Search over strain along [0001] under uniaxial stress for Co3Cu2 (P-3m1). Target mean nearest-neighbour distance: 2.4975 Å ± 0.0007 Å. Method MACE-MPA-0, program MACE. The grid of settings is fixed at 0, +1.2, +2.4 and +3.6 %, so every run has to use one of these.

First run at 0 % gives 2.4833 Å. As stretching a crystal usually moves its atoms apart, a value that is too low calls for a step toward +1.2 %. That run gives 2.4883 Å. Straight-line estimate: +3.4 %. Next run at +3.6 %, the nearest available, returns 2.4970 Å. At +3.6 % the result, 2.4970 Å, meets the target of 2.4975 Å.